We look for the share of Se replaced by S that brings the volume per atom of VCu3Se4 (P-43m) to 18.806 Å³, allowing a deviation of 0.100 Å³. Each run uses PBEsol in VASP 6.6.1. Keep in mind that the crystal can be computed at 0, 25, 50, 75 and 100 % only.

The first run, at 50 %, gives 19.867 Å³. Since the result is too high and one point alone does not give a direction, a second run follows at 75 %. The result is 19.328 Å³.

The linear estimate from the last two runs is about 99 %. The closest setting we can use is 100 %, and there the result is 18.829 Å³. No more runs are needed, since this result is within the tolerance of the target.